Adjusting the strain along [11-20] under uniaxial stress to reach a required band gap of CaMg2Sb2 (P-3m1)

The question is at which strain along [11-20] under uniaxial stress the band gap of CaMg2Sb2 (P-3m1) reaches 0.772 eV, within 0.002 eV. This is answered by calculations with LDA in Elk 10.4.9. Geometries were taken from a previous relaxation with PBE. Only a fixed set of settings can be used for the runs, namely -1, -0.5, 0, +0.5 and +1 %.

Starting at 0 %, the result is 0.764 eV. This is too low, and from one run the direction to go is not known, so a second run is made at +0.5 %. It gives 0.714 eV.

The change was in the wrong direction, so the next run was made on the other side, at -1 %. This gives 0.771 eV. The target of 0.772 eV is thus met within tolerance, and the search stops here.